For ZrAlB4 (Pmmm), the biaxial strain in the (001) plane was sought at which the calculated volume per atom equals 9.050 Å³ within 0.020 Å³. All runs used LDA in CP2K 2026.2. Runs are restricted to -1, 0, +1 and +2 %.

At +1 %, the initial value is 9.201 Å³. Given that stretching a crystal usually gives it more volume, and that the value so far is too high, the next setting is 0 %. It gives 9.056 Å³. That is close enough to 9.050 Å³, and the search concludes after two runs.